The aim is to find the biaxial strain in the (001) plane at which the in-plane stress of Nb (bcc) equals 3.31 GPa, within a tolerance of 0.70 GPa. The calculations use EAM in LAMMPS. The set of settings at which calculations were possible is limited to -3, -1.5, +1.5 and +3 %.

A first run is made at -3 %, giving -8.06 GPa.

At this stage the result is too low. It is known that more stretching needs more tensile stress, and the search therefore moves to +1.5 %. This setting gives 2.89 GPa. This lies within the tolerance around the target of 3.31 GPa, and the search ends after two runs.